I am searching for the biaxial strain in the (001) plane that brings the in-plane stress of AlF3 (ReO3 type) to -3.36 GPa, within 0.70 GPa. Each run is a PET-MAD-S 1.6 calculation in UPET. My runs have to be done at one of -2, -1, +1 and +2 %.

The first run, at +2 %, gives 6.11 GPa.
Result is too high. From physics, more stretching needs more tensile stress. Next I ran -1 %, and it gave -3.62 GPa.
Close enough to -3.36 GPa. Search done.